For KFeTe2 (C2/c), which biaxial strain in the (010) plane gives a minimum direct gap of 1.33 eV? Within 0.01 eV is close enough. Calculations with HSE06 in the unnamed code will tell. Before these calculations, each crystal structure had been relaxed with PBE. We can only run the calculations at -1.5, 0, +1.5 and +3 %.

We start at +1.5 %. The result is 1.48 eV. That is too high. A second point is needed to see the trend. At +3 % the value is 1.56 eV.

Fit a straight line to the last two points. It meets the target at about -1.3 %. So the next run is at -1.5 %, the nearest setting, and gives 1.33 eV. The target is met, so the search finishes.

The runs above are summarised in the table that follows, in the order in which they were made.

| strain (%) | minimum direct gap (eV) |
|---|---|
| 1.5 | 1.48 |
| 3 | 1.56 |
| -1.5 | 1.33 |